The task is to find the biaxial strain in the (11-20) plane that brings the volume per atom of BaSr2Ti2SnO9 (P3m1) to 13.351 Å³ within 0.040 Å³. To this end, calculations were performed with PET-OMat-S in UPET 0.3.1. Runs are possible at 0, +1, +2 and +3 % and at no other settings.

The initial run was made at +2 % and produced 13.464 Å³.
Because stretching a crystal usually gives it more volume, a value that is too high indicates which side of the range to pursue. The run at 0 % was chosen on that basis and yields 13.087 Å³.
A linear estimate from the last two results places the target at about +1.4 %. The run was made at +1 %, the closest setting available, and yielded 13.271 Å³.
The search ends without a setting that satisfies the tolerance. The target of 13.351 Å³ falls between the results for the adjacent settings +1 % and +2 %, and both remain outside the tolerance. Of these, +1 % comes closest, giving 13.271 Å³. A straight line between the two results would reach the target at about +1.4 %.